**Looking through crystals that contain iodine for the target elastic constant C12**

This search covers 10 crystals that contain iodine. The aim is an elastic constant C12 of 20.33 GPa, within 0.30 GPa, calculated with rVV10 in the unnamed code, one crystal after another. For each candidate, the formation energy is already known from earlier calculations. The table collects these values.

```
candidate  structure  formation energy (eV/atom)
SnPb2I6        P-3m1                     -0.9561
NiIClO8           R3                     -0.1617
Sn3I5Br         P3m1                     -0.9106
GeSn3I8         R-3m                     -0.8367
SnI2            R-3m                     -0.8846
PTeI            P3m1                     -0.1256
AsTeI           P3m1                     -0.3060
Ge3I5Br         P3m1                     -0.7444
CdI2            R-3m                     -0.9128
Ge3SnI8         R-3m                     -0.7548
```

Among crystals that contain iodine, a higher formation energy mostly goes with a higher elastic constant C12, according to earlier results. The search uses this to pick candidates.

We begin the search at SnI2, which yields 12.30 GPa.

That is too low, so we move to a crystal with a higher formation energy: PTeI, at -0.1256 eV/atom. It gives 20.30 GPa.

This crystal fits 20.33 GPa, so the search closes after two runs.